Task: find which of 11 crystals that contain fluorine has a band gap of 4.2 eV, within 0.2 eV. The band gap is calculated for one candidate at a time with PBE+D3(BJ) in Quantum ESPRESSO. The structures were relaxed beforehand with PBEsol.

Each candidate is listed with its known mean atomic mass:

```
candidate	structure	mean atomic mass (u)
MgZnF4	I4_1md	27.6
CsPbF3	cubic perovskite	79.4
RbSO2F	P2_1/m	33.7
K4HF3	P4/mmm	26.8
NaLi2F3	Immm	15.6
CsSrF3	cubic perovskite	55.5
ZnF2	rutile	34.5
Li3Cl2F	I4/mmm	18.5
Ag3Cl2F	I4/mmm	68.9
Na3Cl2F	I4/mmm	26.5
Mg2Hg2OF6	Pmmn	52.7
```

Within crystals that contain fluorine, candidates with a higher mean atomic mass have mostly shown a smaller band gap in earlier results, which directs the selection.

1. The search starts with MgZnF4, whose band gap comes out as 4.8 eV.
2. Since the value is too high, the next candidate is RbSO2F, whose mean atomic mass is higher (33.7 u). Result: 4.2 eV.

With this crystal the target 4.2 eV is met, and the search ends after two runs.